Calculations in UPET with PET-OMat-S are used here. They should find the share of Cl replaced by Te at which CsK5Cl6 (C2/m) reaches a lattice parameter a of 15.477 Å, within 0.008 Å. Each run must use one of the listed settings. These are 0, 5.56, 8.33 and 16.67 %.

The search begins at 0 %, with a result of 15.256 Å.

Because the first run sat at the end of the range and came out too low, only one side can be searched. 5.56 % is tried next. It yields 15.459 Å.

Closer, but not there. A run further on, at 16.67 %, gives 16.159 Å.

Between 5.56 % and 16.67 % the target is crossed. So the next run is at 8.33 %. It gives 15.478 Å.

That is close enough to 15.477 Å. The search stops after four runs.

An interpolation between runs suggests exactly 15.477 Å at roughly 8.18 %.